Which strain along [001] under uniaxial stress gives BaSnO3 (Imma) a band gap of 2.411 eV? The tolerance is 0.010 eV. Runs with HSE06@PBE in GPAW settle this. The structures used here come from an earlier relaxation with PBEsol. The permitted settings are -1.6, -0.8, 0, +0.8 and +1.6 %. Runs at other settings are not possible.

Run one is at 0 %. It gives 2.545 eV. This is too high. One run does not show which way to go. A second run at -0.8 % gives 2.601 eV. A linear estimate from the last two runs puts the target near +1.91 %. The run is made at +1.6 %, the closest setting. The result is 2.405 eV. The result matches the target of 2.411 eV within the tolerance. The search stops after three runs.

Table of runs, in order of calculation:

\begin{tabular}{lr}
\hline
strain (\%) & band gap (eV) \\
\hline
0 & 2.545 \\
-0.8 & 2.601 \\
1.6 & 2.405 \\
\hline
\end{tabular}